A lattice parameter c of 4.3732 Å, within 0.0050 Å, is targeted for P3N5 (Imm2) by varying the pressure. All runs were made in CP2K with rev-vdW-DF2. Apart from 0, 2, 4 and 6 GPa, no settings are accessible to the runs.

A first calculation was made at 6 GPa, giving 4.3098 Å.

The value so far is too low. Since pressure usually shortens the lattice parameters, the next run uses 2 GPa, which gives 4.3722 Å.

That lies within the tolerance, and no further runs were needed.